The aim is to find the thickness of a film with (0001) faces at which the surface energy of Ru (hcp) equals 2.923 J/m², within a tolerance of 0.001 J/m². The calculations use PBEsol in GPAW 26.7.0. The set of settings at which calculations were possible is limited to 4.3, 6.4, 8.5 and 10.6 Å.

A first run is made at 6.4 Å, giving 2.926 J/m². The value lies above the target. To establish the direction in which to proceed, a second run is made at 10.6 Å, with the result 3.048 J/m². The last step moved the value away from the target, so the next calculation is made on the other side, at 4.3 Å. It gives 2.923 J/m². This lies within the tolerance around the target of 2.923 J/m², and the search ends after three runs.